For TaVO5 (P2_1/m), we look for the pressure that brings the minimum direct gap to 1.762 eV, within 0.007 eV. Each setting is calculated with PBEsol, using VASP 6.6.1. Only the following settings can be run: 0, 5, 10 and 20 GPa.

The first run, at 0 GPa, gives 1.717 eV. Next run: 10 GPa, which gives 1.809 eV. It was chosen because the first run used a setting at one end of the range and gave too low a value, so all remaining candidates lie on one side. From the last two results, a straight line meets the target at roughly 4.9 GPa. The run at 5 GPa, the closest available, gives 1.761 eV. With this, the target 1.762 eV is met within the tolerance. The search is complete.